# Screening crystals that contain fluorine for a wanted value of band gap

Here I look among 12 crystals that contain fluorine for one with a band gap of 4.36 eV within 0.20 eV, calculating each candidate in turn with LDA in GPAW. I did not relax the structures again, as this had been done beforehand with r2SCAN.

The table lists the mean atomic mass, which I already have for all candidates.

| candidate | mean atomic mass (u) |
|---|---|
| Sc2In2N3F3 (C2) | 41.86 |
| CsSnF3 (R3c) | 61.72 |
| Sc2In2P3F3 (C2) | 46.95 |
| Mg3CdF8 (P2/m) | 28.11 |
| SrAgSF (P4/nmm) | 61.64 |
| GaInF6 (R-3) | 37.32 |
| NaLiMg2F6 (Amm2) | 19.25 |
| Tl3GeF7 (P4/mbm) | 74.43 |
| CsKH2F4 (I422) | 31.25 |
| MgF2 (rutile) | 20.77 |
| Mg3HgF8 (P2/m) | 35.46 |
| Ga4As3F3 (Cm) | 56.07 |

Earlier results for crystals that contain fluorine show that those with a higher mean atomic mass mostly have a smaller band gap. I use this to choose the next candidate.

1. For Sc2In2N3F3, my first candidate, I obtain 1.66 eV.
2. Too low. I move to a lower mean atomic mass and choose MgF2 (20.77 u), which gives 6.73 eV.
3. I draw a straight line through the last two results. It meets the target at a mean atomic mass near 30.63 u, so I take CsKH2F4, with 31.25 u, and get 6.19 eV.
4. The value is too high, so the next candidate is GaInF6, with a higher mean atomic mass of 37.32 u. It yields 4.38 eV.

With this I have found the crystal for the target of 4.36 eV after four runs.